Finding the biaxial strain in the (010) plane that gives AlAgSeS (Cc) the wanted band gap

We seek the biaxial strain in the (010) plane at which AlAgSeS (Cc) attains a band gap of 1.595 eV to within 0.006 eV, determining it through PBEsol+D3(BJ) calculations in SIESTA. Structural relaxation preceded the calculations and was performed with PBE. Only the settings -1.5, -0.75, 0, +0.75 and +1.5 % are accessible to the calculations, which restricts the comparison to these points.

Starting at +1.5 %, one obtains 1.483 eV. A value that is too low at the very end of the range leaves only the settings on one side to be tried, and the search accordingly moved to +0.75 %, where the result was 1.514 eV. The last two results, joined by a straight line, point to a setting of about -1.21 %. The nearest one, -1.5 %, gives 1.597 eV. The result is therefore close enough to the target, and the search concluded after three runs.